I want the biaxial strain in the (001) plane at which Mn2Fe2Co10NiPd (I4/mmm) has an in-plane stress of 2.45 GPa, to within 0.60 GPa. The runs are PBEsol calculations in GPAW 26.7.0. I can only run the calculations at -2, -1, +1 and +2 %.

First run at −2 %: −6.41 GPa. More stretching needs more tensile stress. With the current value too low, that points me to +1 %, and the run there gives 2.71 GPa. That is inside the tolerance, and I need no further runs.